Which share of Ti replaced by Zr puts the Young's modulus of TiNiGe (half-Heusler) at 195.53 GPa, within 0.60 GPa? Calculations with MACE-MPA-0+D3(BJ) in MACE settle it. Runs are only available at 0, 25, 50, 75 and 100 %.

At 75 % the result is 196.82 GPa. Too high, but one run can't show which way to move. A second run at 100 %: 198.70 GPa. A linear estimate from the last two runs points to about 58 %, so I ran the nearest setting, 50 %: 195.32 GPa. That is within the tolerance, so the search stops here.